The task here is to find the pressure that brings the lattice parameter a of CaMoO3 (cubic perovskite) to 3.91 Å, with a tolerance of 0.01 Å. The answer comes from calculations with PW91 using GPAW. Calculations are available only at the following settings: 0, 3, 6 and 12 GPa.

At 0 GPa, the first calculation gives 3.95 Å. The value so far is too high. Since pressure usually shortens the lattice parameters, the next setting should lie on the side this indicates, so we try 6 GPa. It gives 3.91 Å. That is close enough to 3.91 Å, and the search stops after two runs.